## Finding the pressure that gives ZnSiN2 (P3m1) the wanted band gap

At which pressure does ZnSiN2 (P3m1) have a band gap of 3.111 eV? We accept a deviation of 0.010 eV. The calculations use r2SCAN0 in VASP. We did not relax the structures with the same method. The relaxation was done before, with PBE. Only the settings 0, 3, 6 and 9 GPa can be used for the runs.

First we calculate at 0 GPa. This gives 2.834 eV. Our first run took an end setting. The value came out too low. So we can only move in one direction. We try 3 GPa and get 2.933 eV. From the last two runs, a straight line points to about 8.4 GPa. We use 9 GPa, the nearest available setting. The result is 3.117 eV. That meets the target of 3.111 eV. No more runs are needed.